Using VASP and PBE+D3(BJ), we search for the biaxial strain in the (0001) plane at which WMoS4 (P-6m2) reaches a strain normal to the plane of 0.4 % within 0.1 %. Calculations are available only at the following settings: -2.4, -1.2, +1.2 and +2.4 %.

To start, we try +2.4 %, which gives −0.8 %.

So far the result is too low. We know that a crystal that is stretched in a plane usually gets thinner across it. Following that, the next run uses +1.2 % and yields −0.4 %.

From a linear estimate based on the last two results, the target lies near −1.2 %. At −1.2 %, the closest setting, the result is 0.4 %.

This is within the tolerance, so the search ends.